**The volume per atom of crystals that contain cadmium: a screening study**

The task is to find, among 11 crystals that contain cadmium, a crystal with a volume per atom of 25.840 Å³, within 0.200 Å³. Candidates are calculated one at a time with Stillinger-Weber in LAMMPS. The candidates and their known mean atomic mass are as follows.

```
candidate        structure  mean atomic mass (u)
Zn2CdSe2S               Cm                  72.2
Zn3Cd5Te2Se2S4          Cm                  81.2
ZnCdHg2Te4            Pmm2                 136.2
ZnCd3HgSe5              Cc                  99.8
CdSe                   R3m                  95.7
Cd2HgSeS2            I-4m2                  94.8
Zn4CdTeS4               Cm                  63.0
CdHgS2                 R3m                  94.3
Zn2CdSe3        I2_12_12_1                  80.0
Cd2SeS              P6_3mc                  84.0
Zn2Cd2SeS3            P3m1                  66.3
```

Earlier results for crystals that contain cadmium show that a higher mean atomic mass mostly comes with a larger volume per atom. This trend guides the choice of candidates. The first candidate is Zn2Cd2SeS3, with a calculated volume per atom of 22.728 Å³. Since the value falls short of the target, a crystal with a higher mean atomic mass is chosen next. This is Cd2SeS, at 84.0 u, which gives 26.230 Å³. From a straight line through the last two results, the target corresponds to a mean atomic mass of about 82.0 u. The nearest candidate left is Zn3Cd5Te2Se2S4, with 81.2 u. It gives 25.715 Å³. This crystal therefore meets the criterion, and the search stops after three runs.